# Finding the biaxial strain in the (001) plane that gives V (bcc) a set volume per atom

At which biaxial strain in the (001) plane would the volume per atom of V (bcc) come to 12.842 Å³, within 0.010 Å³? We answered this with PBEsol runs in the unnamed plane-wave code. The search was limited to the settings for which runs were possible, namely -1, -0.5, 0, +0.5 and +1 %.

We started at +0.5 %, which gave 13.012 Å³. Because stretching a crystal usually gives it more volume, and the value so far was too high, we moved to −0.5 %. It gave 12.903 Å³. A linear estimate from the last two runs put the target near −1.06 %, so we ran at −1 %, the closest setting available. It gave 12.845 Å³. That result lay close enough to the target of 12.842 Å³, so no further runs were made.